### Finding the share of Co replaced by Ir that gives CoSn (P6/mmm) a chosen Debye temperature

PET-OMat-S calculations in UPET 0.3.1 are used to find the share of Co replaced by Ir at which the Debye temperature of CoSn (P6/mmm) equals 348 K to within 3 K. Runs are available at 0, 33.3, 66.7 and 100 % and at no other settings.

The first run, at 66.7 %, gives 305 K. The value lies below the target. One point does not show the direction of change, so we try 100 % next and get 282 K. A straight line through the last two runs reaches the target at about 4 %. The nearest available setting is 0 %, which gives 347 K. That is within the tolerance, and the search stops here, after three runs in total.